### Searching crystals that contain lithium for a chosen volume per atom

The task is to pick from 11 crystals that contain lithium the one whose volume per atom is 10.1 Å³, to within 0.7 Å³. Each candidate in turn is calculated with MS2, using VASP 6.6.1. The mean atomic mass is already known for each candidate.

```
candidate  structure  mean atomic mass (u)
Li2SnN2        P-3m1                 32.12
Li2MgIn      Heusler                 38.25
Li2PbBiP        P4mm                 92.21
Li2TaVO6        P4/m                 34.18
Li2MgPb      Heusler                 61.35
KLiNb2O6         R32                 32.78
Li2PbBiSb       P4mm                110.36
LiIn2Pt      Heusler                107.92
Li6MgI8        Fm-3m                 72.08
LiRuPb2      Heusler                130.60
Li2TaNbO6       I4mm                 38.37
```

A guide for crystals that contain lithium: when the mean atomic mass is higher, the volume per atom is mostly larger. Earlier results show this.

Li2PbBiSb is tried first. Its volume per atom is 27.6 Å³. We need to come down, so we choose Li2SnN2, whose mean atomic mass is lower, at 32.12 u. This gives 9.9 Å³. The target was 10.1 Å³, and this crystal meets it. We stop after two runs.